**Screening crystals of space group P-3m1 by density**

I looked for one of 13 crystals of space group P-3m1 with a density of 5.843 g/cm³ within 0.300 g/cm³, calculating the candidates one by one with PBE in the unnamed plane-wave code. The table below lists each candidate together with its mean atomic mass, known beforehand.

```
candidate  mean atomic mass (u)
KOs4C4                    94.23
Ge2SnSe3                  83.48
MgBeS3                    25.90
ZrSi2O6                   27.04
CsGaCl2                   68.38
CrAl5N6                   22.58
Bi2Te2O                  137.83
Mg3Ge3N2                  39.85
Cs2Zr2Ru                 109.87
P3O2                      24.98
Hf3H2                    107.50
Hf3O2                    113.49
Zn3In4O                   83.93
```

Past results for crystals of space group P-3m1 show the mean atomic mass and density rising together for the most part, with a higher mean atomic mass generally meaning a higher density. That shaped the order of the search.

1. Zn3In4O was calculated first and gave a density of 6.929 g/cm³.
2. With the result too high, I turned to CsGaCl2, which has a lower mean atomic mass (68.38 u), and obtained 3.188 g/cm³.
3. A linear estimate from the last two points suggests a mean atomic mass of roughly 79.42 u. The closest remaining candidate is Ge2SnSe3 at 83.48 u, which gave 5.695 g/cm³.

So this is the crystal in question, and the search ended after three runs.